This search covers 13 crystals of two elements. We seek a c-axis phonon-limited resistivity at 300 K of 39.68 μΩ cm within 1.00 μΩ cm. Each candidate is calculated in turn with PBEsol in the unnamed plane-wave code.

The Drude plasma energy of the candidates, from earlier calculations, is listed below.

<table>
<tr><th>candidate</th><th>Drude plasma energy (eV)</th></tr>
<tr><td>Ti2Mo3 (R-3m)</td><td>4.36</td></tr>
<tr><td>Li3Zn2 (R-3m)</td><td>6.47</td></tr>
<tr><td>Zn3Pt (P-6m2)</td><td>7.00</td></tr>
<tr><td>Ir3Mo (P-6m2)</td><td>6.68</td></tr>
<tr><td>Hf2C (CdI2 type)</td><td>3.83</td></tr>
<tr><td>Al3Cu (P4/mmm)</td><td>9.37</td></tr>
<tr><td>Ta2P3 (P-6m2)</td><td>3.17</td></tr>
<tr><td>TaRe2 (CdI2 type)</td><td>8.17</td></tr>
<tr><td>Zr2C (R-3m)</td><td>3.85</td></tr>
<tr><td>Cu2Rh (CdI2 type)</td><td>6.62</td></tr>
<tr><td>CuPd2 (I4/mmm)</td><td>6.17</td></tr>
<tr><td>RhW (P4/mmm)</td><td>7.23</td></tr>
<tr><td>NbB2 (I4_1/amd)</td><td>8.16</td></tr>
</table>

This trend holds for crystals of two elements in earlier results: a higher Drude plasma energy mostly means a lower c-axis phonon-limited resistivity at 300 K. It guides the next choice.

A first calculation, for Zn3Pt, gives 7.57 μΩ cm. Since this is too low, a crystal with a lower Drude plasma energy is taken next: Hf2C, with a Drude plasma energy of 3.83 eV, which gives 39.02 μΩ cm. This crystal is the one sought, and the search stops.